The question is which of 13 crystals that contain silicon has a band gap equal to 1.865 eV to within 0.070 eV. Candidates are calculated one after another with GFN1-xTB, using tblite. Atomic positions and cell parameters were taken from a preceding PBEsol relaxation. Known values of mean atomic mass for all candidates:

| candidate | mean atomic mass (u) |
|---|---|
| Si7SnC8 (Cm) | 25.7 |
| Si7PbC8 (R3m) | 31.2 |
| TaSi6C7 (R3m) | 31.0 |
| SiC (rock salt) | 20.0 |
| Si13Ge (Cm) | 31.3 |
| Si11GeC2 (R3m) | 29.0 |
| SiC (zinc blende) | 20.0 |
| NbSi3C4 (P3m1) | 28.2 |
| Si7Ge3SnC5 (Pm) | 37.1 |
| Si12Ge3Sn (Cm) | 42.1 |
| Si7Ge (R3m) | 33.7 |
| ZrSi3C4 (P3m1) | 27.9 |
| Si5SnC4 (Cm) | 30.7 |

The choice is guided by earlier results for crystals that contain silicon: in these, the band gap is mostly smaller where the mean atomic mass is higher.

The first candidate is Si5SnC4. Its band gap is 0.000 eV.

The value is too low. SiC (rock salt), with its lower mean atomic mass of 20.0 u, is calculated next and yields 4.358 eV.

The two most recent results, on a straight line, reach the target at a mean atomic mass of approximately 26.1 u. Calculated next: Si7SnC8 (25.7 u), with 1.835 eV.

The search is complete: the crystal sought has been identified after three runs.